A crystal with a set band gap among crystals of space group Imm2 that contain arsenic

Search among 8 crystals of space group Imm2 that contain arsenic for a band gap of 0.341 eV within 0.050 eV, calculating one candidate at a time with LDA in CP2K. Relaxation of the structures was done earlier, with PBEsol.

The candidates, with mean atomic mass as already known:

```
candidate   mean atomic mass (u)
Al3In2As5                   68.5
Al3As2P                     43.6
Ni4BiAs3                    83.6
AlIn2As3                    80.2
AlGaInAs3                   72.7
Al4InAs2P3                  46.6
Ga2InAsP2                   65.2
GaIn2AsN2                   67.0
```

For crystals of space group Imm2 that contain arsenic, earlier results link a higher mean atomic mass mostly to a smaller band gap, which guides the next choice.

Beginning with Al4InAs2P3, the result is 1.252 eV. This is too high, so a crystal with a higher mean atomic mass is taken next: Al3In2As5, whose mean atomic mass is 68.5 u. It gives 0.777 eV. To bring the result down, AlIn2As3 was tried, having a higher mean atomic mass of 80.2 u. It gives 0.198 eV. Linear estimate from the last two results: mean atomic mass about 77.3 u. Closest remaining is AlGaInAs3, at 72.7 u, giving 0.321 eV. This crystal meets the target of 0.341 eV within tolerance. Search ends.